We are looking among 12 crystals that contain tungsten for one with a density of 16.13 g/cm³, give or take 0.50 g/cm³. Candidates are calculated one by one with PBE in VASP.

We already have the mean atomic mass for all candidates, as shown in the table.

| candidate | mean atomic mass (u) |
|---|---|
| ZrWS4 (P4/mmm) | 67.22 |
| K3RuW (P-6m2) | 80.44 |
| WF3 (P4mm) | 60.21 |
| ZrAgW (P4/mmm) | 127.64 |
| WB3 (Cu3Au type) | 54.07 |
| W2O (P3m1) | 127.89 |
| WB12 (Fm-3m) | 24.12 |
| WTe3Cl2 (P-6m2) | 106.26 |
| RuW3 (Cu3Au type) | 163.15 |
| Cu2W (P6/mmm) | 103.64 |
| LiWS3 (cubic perovskite) | 57.39 |
| Ga3W (P4/mmm) | 98.25 |

Earlier results for crystals that contain tungsten show that a higher mean atomic mass mostly goes with a higher density. We use that to guide the choice. Starting with Ga3W, we get a density of 8.56 g/cm³. Since the value is too low, we try RuW3, which has a higher mean atomic mass of 163.15 u. Result: 17.23 g/cm³. Since the value is too high, we try W2O, which has a lower mean atomic mass of 127.89 u. Result: 14.27 g/cm³. No hit this time. With a target of 16.13 g/cm³ and the rule we searched by, the mean atomic mass we need lies between 127.89 u and 163.15 u, and none of the untried candidates falls inside it. This is after three runs. The closest value on record is RuW3's, 17.23 g/cm³.